For Pd (fcc), we look for the biaxial strain in the plane normal to [001] that brings the volume per atom to 14.98 Å³, within 0.01 Å³. The runs are done with r2SCAN in the unnamed plane-wave code. Runs can only be done at -3.05, 0, +0.8, +0.9 and +4.48 %. Nothing in between is available.

A first run at 0 % gives a value of 14.95 Å³. So far the result is too low. It is known that stretching a crystal usually gives it more volume. This points to +0.9 % as the next setting, and it gives 15.01 Å³.

Joining the last two results by a straight line gives about +0.45 % for the target. At +0.8 %, the nearest setting, the result is 15.00 Å³. Settings 0 % and +0.8 % are neighbours, and their results enclose 14.98 Å³. Both miss the tolerance. The best available choice is +0.8 %, giving 15.00 Å³, while a straight line between the two results crosses the target at about +0.48 %.